Task: among 11 crystals that contain silver, find one whose mean nearest-neighbour distance is 1.492 Å, within 0.040 Å. The mean nearest-neighbour distance comes from PET-OMAD-S calculations in UPET 0.3.1, done one at a time.

The mean atomic mass of every candidate is known beforehand:

| candidate | structure | mean atomic mass (u) |
|---|---|---|
| MgAgAs | half-Heusler | 69.0 |
| La2Al6AgAu | P4mm | 74.5 |
| InCd2AgSe4 | I-42m | 95.4 |
| AgCNO | R3m | 37.5 |
| GaInAg2Te4 | Ama2 | 113.8 |
| Ag2GeO3 | Pmmn | 56.1 |
| ZrAgGe2 | P4/nmm | 86.1 |
| AlAgS2 | P3m1 | 49.7 |
| KAgCl2 | P4/mmm | 54.5 |
| Ag2Au | Cmcm | 137.6 |
| Ag3Pd | Cu3Au type | 107.5 |

Among crystals that contain silver, a higher mean atomic mass mostly goes with a larger mean nearest-neighbour distance, according to earlier results. The search uses this as a guide.

For a start, ZrAgGe2 is taken. Its mean nearest-neighbour distance is 2.740 Å. The result is above the target. A crystal with a lower mean atomic mass is next, AgCNO at 37.5 u, and it gives 1.486 Å. This is the crystal the search was aiming for.